## Finding the share of Pd replaced by Pt at which FePd3 (Pmmm) has the desired density of states near the Fermi level

The aim is to find the share of Pd replaced by Pt at which the density of states near the Fermi level of FePd3 (Pmmm) comes to 1.112 states/eV per atom, within 0.005 states/eV per atom. Calculations with LDA in FLEUR MaX-R8.1 are used for this. Before these calculations, the structures were relaxed with PBE, which is not the method used here. The runs are restricted to the settings 0, 33.3, 50, 83.3 and 100 %. Intermediate values cannot be computed.

The initial run at 0 % gives a value of 1.012 states/eV per atom.
The first value, obtained at the extreme setting, falls short of the target. Only one side is left open, and the next run, with 33.3 %, gives 1.033 states/eV per atom.
The last step did not go far enough. Continuing to 83.3 % gives 1.087 states/eV per atom.
Going further in the same direction, to 100 %, gives 1.113 states/eV per atom.
This is within the tolerance, and the search ends here.
By interpolation between the runs, the exact value of 1.112 states/eV per atom corresponds to about 99.4 %.